Target: a volume per atom of 14.38 Å³ for InCuO2 (R-3m), within 0.02 Å³, set by biaxial strain in the (0001) plane. Runs use PBE in the unnamed code. The choice of setting is restricted to 0, +0.75, +1.5 and +2.25 %.

First run: 0 %, with 14.23 Å³. The value so far is too low. Since stretching a crystal usually gives it more volume, the next setting is +0.75 %, which gives 14.38 Å³. At +0.75 %, 14.38 Å³ meets the target of 14.38 Å³, after two runs.